### Matching a required transverse speed of sound within a set of crystals of space group R-3m

From 12 crystals of space group R-3m, a crystal is to be identified whose transverse speed of sound is 1.6 km/s, within 0.1 km/s. The transverse speed of sound is obtained one candidate at a time from PET-OMAD-S calculations in UPET. The values of volume per atom from earlier calculations are collected in the following table.

| candidate | volume per atom (Å³) |
|---|---|
| Ca2AsBr | 27.3 |
| Sr2HN | 19.1 |
| NaTaN2 | 11.8 |
| CaMgO2 | 11.4 |
| Ca2AsI | 29.8 |
| Ta2VB6 | 8.6 |
| YSc2In2N5 | 12.3 |
| Sn2NCl | 19.8 |
| Ba2CuBrO2 | 25.5 |
| Y2HfB6 | 11.1 |
| Hf5CN4 | 11.5 |
| K4CdAs2 | 37.4 |

Among crystals of space group R-3m, the transverse speed of sound has in earlier results mostly fallen as the volume per atom rises, and the search is guided accordingly.

The search begins with CaMgO2. Its transverse speed of sound is calculated to be 4.9 km/s.

The value is too high. Taking K4CdAs2 next, whose volume per atom is 37.4 Å³ and thus larger, gives 1.6 km/s.

This crystal is therefore the one sought, and the search ends.